We look for the share of Si replaced by Al that gives Si (C2/m) a lattice parameter a of 13.987 Å, within 0.007 Å, using PET-OMat-S calculations in UPET 0.3.1. For this exercise, the available settings are limited to 0, 2.08, 3.12 and 6.25 %.

The search begins at 6.25 %, which gives 14.058 Å. Since the starting setting was an extreme one and its result came out too high, the search can only move in one direction. Trying 3.12 % gives 13.991 Å. With this, the result is within the tolerance and we stop after two runs.